# Target density for AlP (zinc blende): search over pressure

Task: find the pressure at which the density of AlP (zinc blende) reaches 2.44 g/cm³, within 0.01 g/cm³. Each run calculates the density with r2SCAN+D3(BJ) in GPAW 26.7.0. Only the settings 0, 1.5, 3 and 6 GPa are available for runs.

The first run, at 0 GPa, gives 2.37 g/cm³.

So far the value is too low. Given that pressure raises the density, 3 GPa is run next and produces 2.44 g/cm³. That is close enough to 2.44 g/cm³, and no further runs are made.